Which of 10 films with (001) faces has an electron affinity of 1.59 eV, within 0.10 eV? We calculate the electron affinity for one candidate at a time, with PBE in CP2K 2026.2. PBEsol provides the relaxed structures. The calculations here start from them.

Here is the band gap of each candidate, as known from earlier calculations.

```
candidate	crystal structure	film	band gap (eV)
LaTaO4(001)	P2_1/c	3.8 Å	4.219
ScInO3(001)	C2/m	19.7 Å	2.829
CsReN2F2(001)	C2/c	12.2 Å	1.666
NbNO(001)	P2_1/c	10.2 Å	1.603
SnS2(001)	Fd-3m	7.8 Å	1.040
Na3PTeS3(001)	–	14 Å, Te at the surface	1.668
Ti2GeO6(001)	C2	5.9 Å	3.319
TiO2(001)	C2/m	6.3 Å	2.529
Al2SiO5(001)	Cmcm	4.5 Å	2.798
InSb(001)	Pa-3	4.0 Å	1.373
```

For films with (001) faces, earlier results link the two properties: when the band gap is larger, the electron affinity is mostly smaller. We choose candidates with this in mind.

The search begins with Al2SiO5(001), at an electron affinity of 2.34 eV.

We need a lower value, so we move to a larger band gap. Ti2GeO6(001) has 3.319 eV and gives 3.59 eV.

The rule of thumb fails for Ti2GeO6(001). Its value moves the wrong way. The band gap explains only part of the trend. The search continues. We need a lower value, so we move to a larger band gap. LaTaO4(001) has 4.219 eV and gives 1.63 eV.

This crystal fits the target of 1.59 eV. We end the search here.